## A search of carbon vacancies for a specified defect formation energy

The task was to identify which of 9 carbon vacancies has a defect formation energy of 6.5 eV within 0.2 eV. The defect formation energy was computed successively for individual candidates with LDA in GPAW 26.7.0. The outward shift of the neighbours of each candidate, known from earlier calculations, is listed in the following table.

| candidate | crystal structure | defect | mean outward shift of neighbours (Å) |
|---|---|---|---|
| Si2Ge3C | P3m1 | C vacancy, cell of 23 atoms | −0.24 |
| TiC | zinc blende | C vacancy, cell of 31 atoms | −0.02 |
| HfC | rock salt | C vacancy, cell of 31 atoms | 0.07 |
| Ge3C | P3m1 | C vacancy, cell of 35 atoms | −0.25 |
| TiTaNbC3 | I4mm | C vacancy (next to 1 Nb, 1 Ta and 4 Ti), cell of 29 atoms | 0.12 |
| NbSiC2 | P6_3mc | C vacancy (next to 1 Nb and 3 Si), cell of 31 atoms | −0.10 |
| Si4GeC | Imm2 | C vacancy, cell of 29 atoms | 0.00 |
| Hf2InC | P6_3/mmc | C vacancy, cell of 31 atoms | 0.06 |
| C | I4/mmm | C vacancy, cell of 31 atoms | 0.12 |

Among carbon vacancies, a larger outward shift of the neighbours has mostly been found together with a higher defect formation energy in earlier results, and the selection of candidates was guided accordingly.

We began with the C vacancy in NbSiC2, for which the defect formation energy is 1.7 eV. The value lies below the target. The next candidate, the C vacancy in C, has a larger outward shift of the neighbours of 0.12 Å and gives 6.4 eV. This agrees with the target of 6.5 eV within the tolerance, so this crystal is the one sought, identified after two runs.